## Searching crystals of space group P3m1 for a wanted maximum atomic spin moment

Here we search among 10 crystals of space group P3m1 for one with a maximum atomic spin moment of 0.7 μB, within 0.1 μB. Each candidate is calculated in turn with PBE+D3(BJ) in GPAW. Before starting, we gather the volumes per atom of the candidates from earlier calculations, as shown in the table below.

| candidate | volume per atom (Å³) |
|---|---|
| VSnSe4 | 22.6 |
| VInTe3 | 29.4 |
| VSnTe4 | 27.5 |
| NbReSe3S | 19.5 |
| VSnS4 | 19.9 |
| ReW3Se2S6 | 17.8 |
| V2Pt3Se9S | 19.8 |
| V2TeSe3 | 20.0 |
| HfV4Se5S5 | 18.6 |
| V2Mo2TeS7 | 17.6 |

To choose the next candidate, we rely on a trend seen in earlier results for crystals of space group P3m1: a larger volume per atom mostly comes with a larger maximum atomic spin moment.

We start with NbReSe3S, which gives 0.2 μB.

Since this falls short, the next candidate should have a larger volume per atom. We take VSnSe4, with 22.6 Å³, and get 1.3 μB.

Going by a linear estimate through the last two results, the target lies at a volume per atom near 20.9 Å³. Among the remaining crystals, V2TeSe3 is closest with 20.0 Å³, and it gives 0.7 μB.

The value agrees with the target within the tolerance, and the search is complete after three runs.